Locating the pressure at which H12C22SN2O2 (P-1) attains a required change in volume per atom

To identify the pressure giving a change in volume per atom of -5.87 % (tolerance 0.40 %) for H12C22SN2O2 (P-1), we performed rVV10 calculations in the unnamed code at several settings. Runs are available at 1, 2, 3 and 4 GPa and at no other settings.

At 2 GPa, the calculated value is -9.46 %. The result is under the target. A second calculation at 1 GPa, performed to find out which direction to follow, gives -5.69 %. This lies within the tolerance, and the search ends here.